For Y2AlInN4 (P-4m2), the strain along [100] under uniaxial stress is varied until the uniaxial stress reaches -0.7 GPa within 0.1 GPa, with each run calculated by SevenNet-l3i5+D3(BJ) in SevenNet. The choice is limited to -1, -0.5, +0.5 and +1 %, because runs were possible only at these settings.

The first run, at +1 %, gives 0.7 GPa. Up to this point the value was too high. It is known that more stretching needs more tensile stress, so the search moved to +0.5 % and obtained 0.4 GPa.

From a straight line through the last two runs, the target should be reached near -1.33 %. The run at -1 %, the nearest available setting, gives -0.7 GPa. This result, -0.7 GPa at -1 %, lies close enough to -0.7 GPa, and the search stops here.